The aim is to find the biaxial strain in the (0001) plane that brings the minimum direct gap of Si7Ge (R3m) to 1.30 eV, to within 0.02 eV. Each run is a calculation with PBEsol in VASP. Calculations are available only at -2.25, -1.5, -0.75 and 0 %.

The search begins at -2.25 %, which gives 1.57 eV. At the first setting, which lies at the edge of the range, the value was too high. The search continues on the only side left, with -0.75 %, and the result is 1.37 eV. On a straight line through the last two runs, the target falls at roughly -0.22 %. The next run is therefore at 0 %, which gives 1.25 eV. The search ends without a match. Between -0.75 % and 0 %, two adjacent settings, the result crosses the target of 1.30 eV, although neither comes within the tolerance. Of the two, 0 % comes closest with 1.25 eV. Interpolating linearly gives a setting of about -0.31 %.

The following table gives every run mentioned above, listed in the order they were made.

| strain (%) | minimum direct gap (eV) |
|---|---|
| -2.25 | 1.57 |
| -0.75 | 1.37 |
| 0 | 1.25 |